# Finding the biaxial strain in the (0001) plane that gives AlGa3In2As6 (P3m1) a target volume per atom

This search looks for the biaxial strain in the (0001) plane at which AlGa3In2As6 (P3m1) reaches a volume per atom of 24.38 Å³, within 0.03 Å³. I ran the calculations with LDA in CP2K. I can only run calculations at the following settings: -0.5, 0, +0.5 and +1 %.

I started at 0 % and obtained 24.02 Å³. The value so far is too low. Since stretching a crystal usually gives it more volume, I moved to +0.5 %, which gave 24.20 Å³. From a straight line through the last two runs I expected the target near +1.00 %. The run at +1 %, the nearest setting, gave 24.37 Å³. The result lies within the tolerance of the target, so no further runs are needed.